Finding the strain along [1-100] under uniaxial stress that sets the mean nearest-neighbour distance of FeCo9 (P-6m2)

At which strain along [1-100] under uniaxial stress does the mean nearest-neighbour distance of FeCo9 (P-6m2) reach 2.491 Å, within 0.001 Å? We answer this with MEAM calculations in LAMMPS. The available settings are 0, +1.5, +3 and +4.5 %. No other settings can be run.

We start at 0 %. The result is 2.495 Å. After a first run at the end of the range that came out too high, only one direction is left. +3 % gives 2.483 Å. A straight line through the last two runs reaches the target near +1.0 %. The closest available setting is +1.5 %, which gives 2.491 Å. That matches 2.491 Å within the tolerance, and the search is done.